### A wanted mean nearest-neighbour distance among crystals of three elements: work so far

My aim is a crystal among 10 crystals of three elements with a mean nearest-neighbour distance of 1.5622 Å, give or take 0.0400 Å. I run PET-OMat-S calculations in UPET for one candidate after another. Here is the mean atomic mass of every candidate, known in advance.

| candidate | mean atomic mass (u) |
|---|---|
| B2SbN (P3m1) | 39.3 |
| ZrTiSi4 (Pmmn) | 41.9 |
| AlBN2 (P4/mmm) | 16.5 |
| Hg2TeS (P3m1) | 140.2 |
| BC2N (Pmm2) | 12.2 |
| VMnAg5 (Cm) | 92.2 |
| V3Si4As2 (C222) | 46.1 |
| FePtSi2 (P2_1) | 76.8 |
| Ti2AuPt (P4/mmm) | 121.9 |
| Li2IrO3 (C2/m) | 42.3 |

Among crystals of three elements, earlier results show that a higher mean atomic mass mostly goes with a larger mean nearest-neighbour distance. I let this guide which candidate to try.

I started with ZrTiSi4. Its mean nearest-neighbour distance comes out as 2.5459 Å. The value is above the target. I therefore chose BC2N, with its lower mean atomic mass of 12.2 u, and got 1.5521 Å. This is the crystal I was looking for, so the search ends after two runs.